## Matching a prescribed transverse speed of sound within a set of crystals that contain platinum

Which of 15 crystals that contain platinum has a transverse speed of sound of 1.22 km/s, within 0.05 km/s? We calculate transverse speed of sound for one candidate at a time, at the PET-OMat-S level with UPET.

Previously calculated values of the volume per atom for all candidates are collected in the table that follows.

```
candidate,structure,volume per atom (Å³)
AlCo2Pt,I4/mmm,12.766
CoNiPt2,Cm,13.390
Pt2Bi3,P6_3/mmc,25.535
CuAgPt,half-Heusler,17.051
HfPtSi2,Pmn2_1,15.678
Fe3Co2Pt,P4/mmm,12.316
LiPt7,Fm-3m,15.108
PtGeTeS,R3m,20.654
CoPtSiGe,Pmm2,13.897
CaPt2,cubic Laves,19.071
NiPt4Mo2Si5,Pm,14.870
MnFe4Pd3Pt2,Pm,14.099
NiPtSiGe,Pmn2_1,14.608
CoCuPt,I4mm,12.955
Pt6SiGe3,C2/m,16.204
```

Guided by earlier results for crystals that contain platinum, in which a larger volume per atom mostly accompanies a lower transverse speed of sound, the search picks candidates accordingly.

We begin with CoPtSiGe, obtaining 2.29 km/s. A larger volume per atom is needed, and PtGeTeS (20.654 Å³) is calculated next, returning 1.70 km/s. Since the value is too high, Pt2Bi3 is tried next, having a larger volume per atom of 25.535 Å³. It yields 1.23 km/s. The target is met by Pt2Bi3, with 1.23 km/s, after three runs.